### Adjusting share of Se replaced by S to reach a given lattice parameter c in Bi2Se3 (R-3m)

Goal: a lattice parameter c of 9.6395 Å for Bi2Se3 (R-3m), within 0.0200 Å, set by share of Se replaced by S. All runs are PBE+D3(BJ) calculations in the unnamed plane-wave code. Permitted settings for the runs are 0, 16.7, 50, 83.3 and 100 %. Intermediate values are not available.

Starting at 100 % gives 9.4297 Å. The opening run at the end of the available range fell short of the target. With one side excluded, 83.3 % is tried next. It gives 9.5028 Å. From a straight line through the last two points, the target lies near 52 %. At 50 %, the nearest setting, the result is 9.6398 Å. The target is met within the tolerance, which ends the search.